**Target Fermi velocity for TiS2 (CdI2 type) and the strain along [11-20] under uniaxial stress that yields it**

Search for TiS2 (CdI2 type): at what strain along [11-20] under uniaxial stress is the Fermi velocity equal to 3.564 ×10⁵ m/s, within 0.010 ×10⁵ m/s? Each run is an LDA calculation in GPAW. The crystal structures come from an earlier relaxation with PBE+D3(BJ). Runs are available only at 0, +0.75, +1.5 and +2.25 %.

Starting at +2.25 % gives 3.372 ×10⁵ m/s. The first run used the setting at the end of the range, and its value was too low. Only settings on one side remain. The next run uses +0.75 % and gives 3.500 ×10⁵ m/s. A linear estimate from the last two runs puts the target at about 0.00 %. The next run is at 0 %, the nearest setting. Result: 3.565 ×10⁵ m/s. This meets the target of 3.564 ×10⁵ m/s. No further runs.